This page records a search among 12 crystals of space group P3m1 that contain selenium for a formation energy of −0.227 eV/atom (tolerance 0.020 eV/atom). Calculations were done one by one with SevenNet-0+D3(BJ) in SevenNet. Known mean atomic mass of the candidates:

| candidate | mean atomic mass (u) |
|---|---|
| Al4TeSeS2 | 47 |
| GaBi5Te5Se4 | 138 |
| In4TeSeS2 | 91 |
| Ga4TeSeS2 | 69 |
| HfSn3SeS7 | 70 |
| Ga2In2TeSe3 | 92 |
| Al4TeSe2S | 53 |
| In4TeSe2S | 97 |
| Bi5SbSe6 | 137 |
| Ga4TeSe2S | 75 |
| Bi5AsTe3Se3 | 145 |
| Mg4TeSeS2 | 46 |

I chose the next candidate using a trend from earlier results for crystals of space group P3m1 that contain selenium: where the mean atomic mass is higher, the formation energy is mostly higher as well. I began with Mg4TeSeS2 and got −1.228 eV/atom. Since the result is below the target, I picked GaBi5Te5Se4, with a higher mean atomic mass of 138 u. Its result is −0.306 eV/atom. To bring the value up I chose Bi5AsTe3Se3, with a higher mean atomic mass (145 u). It gives −0.221 eV/atom. That is close enough to −0.227 eV/atom, so the search ends with this crystal.